Looking through crystals of three elements to match a required volume per atom

Among 14 crystals of three elements, the aim was to find one with a volume per atom of 12.1 Å³, within 0.7 Å³. Each candidate was calculated separately with r2SCAN+rVV10 in VASP. For all candidates, the mean atomic mass was already available, as shown in the table.

```
candidate     structure  mean atomic mass (u)
BiSbS3              R3m                  85.4
MnBiO3               R3                  62.4
TaW3S8               Cm                  82.4
ScInN2           P4/mmm                  46.9
GeSb4Se4          P-3m1                  97.3
CaH2O2            P-3m1                  14.8
HfBrN              R-3m                  90.8
SnSeS              C2/m                  76.6
SnPI               P3m1                  92.2
LiMgP      half-Heusler                  20.7
HfTeS              P3m1                 112.7
InAlN2             P3m1                  42.5
ZrZnAg2         Heusler                  93.1
Y2Te2S             R-3m                  93.0
```

Earlier results for crystals of three elements showed that those with a higher mean atomic mass mostly had a larger volume per atom, and this was used to guide the choice of candidates. The search began with HfTeS. Its volume per atom came out as 26.5 Å³. This was too high, so a crystal with a lower mean atomic mass was chosen next: ScInN2, whose mean atomic mass was 46.9 u. It gave 12.0 Å³. This crystal was therefore the one sought, found after two runs.